Finding the biaxial strain in the (001) plane at which SrHfO3 (Imma) reaches a set in-plane stress

Task: set the biaxial strain in the (001) plane so that the in-plane stress of SrHfO3 (Imma) is -10.1 GPa, within 0.9 GPa. Method: WC. Program: SIESTA. The available settings are -3, -1.5, +1.5 and +3 %. No other setting can be run.

The first run, at +3 %, gives 8.3 GPa. The value is too high. We know that more stretching needs more tensile stress. So we move to -1.5 %. The result is -4.8 GPa. Drawing a straight line through the last two results points to about -3.3 %. The next run is at -3 %, the nearest possible. It gives -10.1 GPa. This is close enough. The search stops.

The table gives every run in sequence.

```
strain (%)  in-plane stress (GPa)
3                             8.3
-1.5                         -4.8
-3                          -10.1
```